Task: find the pressure at which the lattice parameter a of Si5Ge3C4 (Pm) reaches 4.6160 Å, within 0.0100 Å. Calculations use LDA in CP2K 2026.2. Calculations are restricted to the settings 0, 5, 10 and 15 GPa.

A first run at 0 GPa gives a value of 4.8088 Å. The result so far is too high, and pressure usually shortens the lattice parameters. On that basis the search continues with 10 GPa, which returns 4.6984 Å.

By a linear estimate the target lies at about 17.5 GPa. The nearest setting, 15 GPa, is run next and gives 4.6100 Å. This agrees with the target within tolerance, which ends the search.

The table below lists all runs described above, in the order in which they were made.

| pressure (GPa) | a (Å) |
|---|---|
| 0 | 4.8088 |
| 10 | 4.6984 |
| 15 | 4.6100 |